**How pressure controls the lattice parameter b of Ta2Co3Mo3 (Amm2)**

At what pressure does the lattice parameter b of Ta2Co3Mo3 (Amm2) reach 5.169 Å, within 0.003 Å? Calculations with PBE in VASP answer this. We may pick from 0, 2.5, 5, 7.5 and 10 GPa. No other setting can be run.

The first run, at 0 GPa, gives 5.217 Å. Our value is too high. Because pressure usually shortens the lattice parameters, the search moves toward 2.5 GPa. That run gives 5.201 Å. The linear estimate from the last two runs is 7.5 GPa. Nearest to that is 7.5 GPa, which gives 5.171 Å. It meets the tolerance. In total the search took three runs.